I looked for the shear strain between [11-20] and [0001] that brings the mean nearest-neighbour distance of LuMg6Sc (P-6m2) to 3.0749 Å, within 0.0040 Å, using PBEsol in GPAW. Runs are limited to 0, +1.8, +3.6 and +5.4 %, and no other settings are available.

The first setting tried is 0 %, which gives 3.1513 Å. That first value was too high, and because it came from the setting at the edge of the range, there's just one direction left to try. +3.6 % came next and gave 3.0987 Å.

From the last two runs, a linear estimate gives about +5.2 %. The next run is at +5.4 %, the closest setting available, and it gives 3.0745 Å. That's within the tolerance, so the search is done.